Using PBE+D3 in CP2K 2026.2, we determine at which strain along [0001] under uniaxial stress the volume per atom of InAlN2 (R3m) comes to 13.065 Å³, within 0.010 Å³. For this question, results exist at -1.6, -0.8, 0, +0.8 and +1.6 % only.

The search starts at +0.8 %, and the value there is 13.228 Å³.
Because stretching a crystal usually gives it more volume, a result that is too high tells us which side to search on. The next run uses -0.8 % and gives 13.117 Å³.
A linear estimate from the last two results puts the target near -1.55 %. We run the closest available setting, -1.6 %, and obtain 13.064 Å³.
The value is within the tolerance, which completes the search after three runs.